Finding the share of W replaced by Mo at which the band gap of WSeS (single layer) is 1.574 eV, within 0.050 eV, took several GFN1-xTB calculations in tblite, which I describe below. The settings open to us are 0, 33.3, 66.7 and 100 %, and no other values can be run.

The first setting was 0 %, with a result of 2.102 eV. With the first run at the very end of the range and its value too high, there was just one direction left to go. 66.7 % came next and gave 1.408 eV.

With the target somewhere between the results at 0 % and 66.7 %, I chose 33.3 %, between the two, and obtained 1.676 eV. No setting reached the target in the end. 33.3 % and 66.7 % are neighbours among the available settings, and 1.574 eV lies between their results, yet neither result falls within the tolerance. The closer of the two is 33.3 %, with 1.676 eV, and a straight line between them reaches the target at about 46 %.